Target: a Fermi velocity of 6.70 ×10⁵ m/s for TiN (rock salt), within 0.02 ×10⁵ m/s. The setting to vary is the biaxial strain in the (110) plane. All runs use PBE in VASP. Settings are fixed in advance. They are -1, 0, +1 and +2 %, and runs are possible at these only.

The opening run uses 0 %. It yields 7.00 ×10⁵ m/s.

That is too high. The direction is not yet known. A second run goes at +1 %. It gives 6.85 ×10⁵ m/s.

A linear estimate from the last two runs points to about +2.0 %. The closest setting that can be used is +2 %. The result there is 6.70 ×10⁵ m/s.

The result meets the target of 6.70 ×10⁵ m/s within the tolerance. The search stops after three runs.